Using VASP with MS1, we calculate the mean nearest-neighbour distance of 14 crystals of two elements, one at a time, looking for a value of 2.56 Å within 0.04 Å. The mean atomic mass needs no calculation, as it is known for all candidates. It is shown in the table below.

\begin{tabular}{lrr}
\hline
candidate & structure & mean atomic mass (u) \\
\hline
MoP & rock salt & 63.5 \\
PtMo3 & Pm-3n & 120.7 \\
RuMo & Pmma & 98.5 \\
NbAl & Cmmm & 59.9 \\
ZrAs & P6\_3/mmc & 83.1 \\
PtRh2 & Immm & 133.6 \\
Au2Pt & Immm & 196.3 \\
MoP & Pnma & 63.5 \\
In2O3 & C2/m & 55.5 \\
CuPd & CsCl type & 85.0 \\
Si3N4 & P6\_3/m & 20.0 \\
MoP2 & Cmc2\_1 & 52.6 \\
Bi2O3 & P-3m1 & 93.2 \\
NaN3 & R-3m & 16.3 \\
\hline
\end{tabular}

Among crystals of two elements, a higher mean atomic mass has mostly gone with a larger mean nearest-neighbour distance in earlier results. This helps us decide which candidate to try.

For MoP (Pnma), the first candidate, the calculated mean nearest-neighbour distance is 2.46 Å.

The value lies below the target, and the next choice is therefore CuPd, with a higher mean atomic mass of 85.0 u. Its result is 2.56 Å.

That is within the tolerance, so the search ends here after two runs.